## Matching a desired band gap within crystals that contain gallium

To find which of 9 crystals that contain gallium has a band gap of 0.98 eV within 0.04 eV, calculations with PBE in GPAW were carried out candidate by candidate. The structures used had been relaxed beforehand with PBE+D3(BJ).

Each candidate's mean atomic mass, known beforehand, is shown below.

```
candidate  structure  mean atomic mass (u)
GaCuCl4         C2/m                  45.8
GaAgCl4         C2/m                  53.2
GaAgH4O4        P2/m                  24.6
Ga2SeS         P-3m1                  62.6
Ga2TeSe          R3m                  86.5
GaInSeS          R3m                  73.9
Ga4Te3Se        P3m1                  92.6
GaSbTe2Se        R3m                 105.1
GaAuCl4         C2/m                  68.1
```

In the search, use was made of the tendency, seen in earlier results for crystals that contain gallium, of a higher mean atomic mass to go mostly with a smaller band gap.

A value of 1.22 eV was obtained for the first candidate, Ga2SeS.

Too high a result led to the choice of a crystal with a higher mean atomic mass, namely GaInSeS (73.9 u), which yielded 0.77 eV.

The two most recent results, joined by a straight line, point to a mean atomic mass of roughly 68.6 u. GaAuCl4, with 68.1 u, is the nearest remaining candidate, and its calculation gave 0.98 eV.

This crystal was therefore identified as the one sought, after three runs.